Setting the maximum zone-centre phonon frequency without LO shift of SrAgAs (P6_3/mmc) through the strain along [1-100] under uniaxial stress

The aim here is to find the strain along [1-100] under uniaxial stress that gives SrAgAs (P6_3/mmc) a maximum zone-centre phonon frequency without LO shift of 193.99 cm⁻¹ within 1.00 cm⁻¹. All calculations were done with LDA in GPAW. Only -2.4, -1.2, 0 and +1.2 % can be used as settings.

Starting at -1.2 %, I obtain 197.48 cm⁻¹.

The first result exceeds the target. To find out which way to go, I made a second run at 0 % and obtained 191.64 cm⁻¹. Between the neighbouring settings -1.2 % and 0 % the result crosses the target of 193.99 cm⁻¹, but neither run falls within the tolerance. Of the two, 0 % is closer, at 191.64 cm⁻¹. Interpolating linearly, I estimate that the target would be reached at about -0.5 %.